The aim is to find, among 8 films with (100) faces, one with an electron affinity of 3.82 eV, within 0.06 eV. Candidates are calculated one by one with PBEsol in the unnamed plane-wave code.

For each candidate, the band gap from earlier calculations is as follows:

```
candidate,crystal structure,film,band gap (eV)
ZrO2(100),P2_1/c,5.1 Å,3.36
SrBiIO2(100),Cmcm,5.9 Å,2.63
MgH2(100),rutile,11.2 Å,3.06
Sr2MgB2O6(100),C2/m,11.8 Å,3.46
KAgSb2S4(100),C2,6.8 Å,1.53
Ag2HgGeSe4(100),I-42m,5.9 Å,1.13
Si3Sn(100),C2/m,"13.2 Å, H-capped",0.79
Rb2SiI5Br(100),I4mm,15.8 Å,0.32
```

Within films with (100) faces, earlier results indicate that the electron affinity is mostly smaller where the band gap is larger. This guides which candidate comes next. Candidate one is Sr2MgB2O6(100), at 1.03 eV. Since the result lies below the target, Si3Sn(100) comes next, with a smaller band gap of 0.79 eV. Its value is 3.85 eV. This crystal is the one sought, and the search ends.